**Pressure required for a target mean nearest-neighbour distance in Al3Pt2 (P-3m1)**

Calculations with MACE-MPA-0, carried out in MACE, were used to determine the pressure at which the mean nearest-neighbour distance of Al3Pt2 (P-3m1) equals 2.481 Å within 0.004 Å. Results exist for the settings 0, 5, 10 and 20 GPa only. Intermediate settings were not computed.

At 0 GPa, the initial calculation yields 2.520 Å.

As pressure usually brings the atoms closer together, and the value obtained so far was too high, the search continued with 5 GPa. The result was 2.498 Å.

A linear estimate from the last two results places the target near 8.9 GPa. The closest setting, 10 GPa, gives 2.479 Å.

The result is close enough to 2.481 Å, so no further runs are needed. The search took three runs.